Crystals of space group Fd-3m that contain oxygen screened for a target longitudinal speed of sound

Which of 12 crystals of space group Fd-3m that contain oxygen has a longitudinal speed of sound of 6.8 km/s, within 0.1 km/s? We calculate the longitudinal speed of sound for one candidate at a time. Each run uses SevenNet-0 in SevenNet. Each candidate comes with a known mean atomic mass. Here are the values.

```
candidate  mean atomic mass (u)
Sc2Os2O7                  52.94
Hf2Sb2O7                  64.77
Y2Si2O7                   31.45
In2Os2O7                  65.64
Os2Sb2O7                  66.91
Os2As2O7                  58.39
Sn2Sb2O7                  53.90
Ti2Sb2O7                  41.02
Lu2Zr2O7                  58.58
Lu2Hf2O7                  74.45
Zn3O4                     37.16
Si2Sb2O7                  37.43
```

The choice is guided by earlier results for crystals of space group Fd-3m that contain oxygen. In those, the mean atomic mass and the longitudinal speed of sound mostly move in opposite directions. A higher mean atomic mass therefore points to a lower longitudinal speed of sound. We start with Lu2Hf2O7. The result is 5.6 km/s. The last result is too low. We therefore try Sc2Os2O7, whose mean atomic mass of 52.94 u is lower. This gives 6.2 km/s. We are below the target. Next is Ti2Sb2O7, with a lower mean atomic mass of 41.02 u. Its result is 6.8 km/s. The result is close enough to the target. This crystal is the answer.